**Mean nearest-neighbour distance of WSeS (P-3m1) as a function of biaxial strain in the (0001) plane**

Target: a mean nearest-neighbour distance of 2.437 Å for WSeS (P-3m1), within 0.001 Å. Variable: biaxial strain in the (0001) plane. Method: PBE+D3(BJ) in GPAW. The calculations can be done at -2.4, -1.2, 0, +1.2 and +2.4 % and at no other setting.

The first run is at -1.2 %. It gives 2.444 Å.

Because stretching a crystal usually moves its atoms apart and the current value is too high, the next setting to try is -2.4 %. This yields 2.438 Å. This lies within the tolerance. The search ends.